**Finding the biaxial strain in the (001) plane that gives AlGa3AsP3 (Cm) a chosen density**

Our task concerns AlGa3AsP3 (Cm). We look for the biaxial strain in the (001) plane at which its density is 3.614 g/cm³, within 0.006 g/cm³. The calculations use GFN1-xTB and run in tblite 0.8.0. Keep in mind that only a few settings are available. They are 0, +1, +2 and +3 %.

First we try 0 %. We obtain 3.743 g/cm³. The current value is too high. Here the physics helps, since stretching a crystal usually lowers its density. The next setting is therefore +2 %. It gives 3.657 g/cm³. The last two runs define a straight line. That line hits the target near +3.0 %. We run at +3 %, the nearest setting, and obtain 3.615 g/cm³. This is within the tolerance. So the search stops here.